**The net spin moment per atom of crystals of the NiAs type and the choice of a crystal**

The search covers 13 crystals of the NiAs type, with a net spin moment per atom of 3.5 μB, within 0.1 μB, as the aim. One candidate at a time is calculated with PBEsol in VASP.

Earlier calculations give the volume per atom of each candidate, as listed in the table below.

```
candidate,volume per atom (Å³)
FePd,13.244
MnP,11.912
GdAs,25.420
MnBi,21.752
CrAs,15.316
VSe,16.678
CoPt,13.075
FeS,11.750
MnN,7.960
GdN,15.199
CoCu,10.870
FeSb,16.709
AlCo,11.912
```

For crystals of the NiAs type, earlier results show that a larger volume per atom mostly goes with a larger net spin moment per atom, and this guides the choice. First, VSe is calculated, giving 1.0 μB. The result is too low, which points to a larger volume per atom. The next candidate is therefore MnBi, with a volume per atom of 21.752 Å³, and it gives 1.7 μB. This result is too low, so a crystal with a larger volume per atom is taken next: GdAs, with a volume per atom of 25.420 Å³. It gives 3.5 μB. This is the crystal in question, and no further candidates need be examined.